The task is to find which of 13 crystals that contain molybdenum has a minimum direct gap of 1.361 eV, within 0.030 eV. Single-candidate runs with optB88-vdW in VASP are used. All structures had been relaxed with PBE+D3(BJ) before these calculations.

Candidates and their known mean atomic mass:

```
candidate           mean atomic mass (u)
Mo2TeS3 (Cm)                       69.28
MoTeSe (P6_3mc)                   100.84
Mo2TeSe3 (P3m1)                    92.74
WMoSe4 (Cm)                        99.28
W2MoSe3S3 (Cm)                     88.52
MoSeS (P-3m1)                      68.99
MoSeS (P6_3mc)                     68.99
WMo2Se3S3 (Cm)                     78.76
WMoTe2Se2 (Pm)                    115.49
W3MoTe2Se6 (Pmm2)                 114.71
MoS2 (R3m)                         53.36
W3MoTe4Se4 (Pmm2)                 122.81
CdMoTeO6 (P-42_1m)                 47.99
```

For crystals that contain molybdenum, earlier results indicate that the minimum direct gap is mostly smaller when the mean atomic mass is higher. This is used to select candidates.

The search begins with W3MoTe2Se6, for which the calculated minimum direct gap is 0.943 eV. Since the result falls short of the target, the search turns to WMoSe4, whose mean atomic mass is lower, at 99.28 u. Its result is 1.252 eV. A straight line through the previous two results gives a mean atomic mass of about 93.84 u for the target. Next is Mo2TeSe3 (92.74 u), the nearest remaining, with 1.103 eV. With Mo2TeSe3, the result moved away from the target instead of toward it. The mean atomic mass alone does not decide, and the search is continued. Since the result falls short of the target, the search turns to WMo2Se3S3, whose mean atomic mass is lower, at 78.76 u. Its result is 1.375 eV. With a deviation from 1.361 eV inside the tolerance, this crystal is the one sought.